Strain along [111] under uniaxial stress and the volume per atom of TaC (rock salt)

This section asks one question. What strain along [111] under uniaxial stress gives TaC (rock salt) a volume per atom of 11.044 Å³, within 0.010 Å³? Runs with PBEsol in VASP 6.6.1 settle it. The available settings are -1.5, 0, +1.5 and +3 %. No others can be used.

The first run, at 0 %, gives 10.969 Å³.
The value so far is too low. It is known that stretching a crystal usually gives it more volume. The next run therefore used +1.5 % and gave 11.040 Å³.
This is close enough to the target of 11.044 Å³. The search stops here.